## The strain along [001] under uniaxial stress required for a given mean nearest-neighbour distance of AlGaInSb3 (Cm)

For AlGaInSb3 (Cm), the strain along [001] under uniaxial stress is sought at which the mean nearest-neighbour distance equals 2.6735 Å, within 0.0009 Å. Calculations with PBEsol, carried out in the unnamed plane-wave code, provide the answer. It should be understood that results can be obtained solely at -3, -1.5, 0, +1.5 and +3 %.

Starting at 0 %, one obtains 2.6771 Å.

The value obtained so far is too high. Since stretching a crystal usually moves its atoms apart, the next run is made at -1.5 %, which gives 2.6729 Å.

This value lies within the tolerance, so no further runs are needed.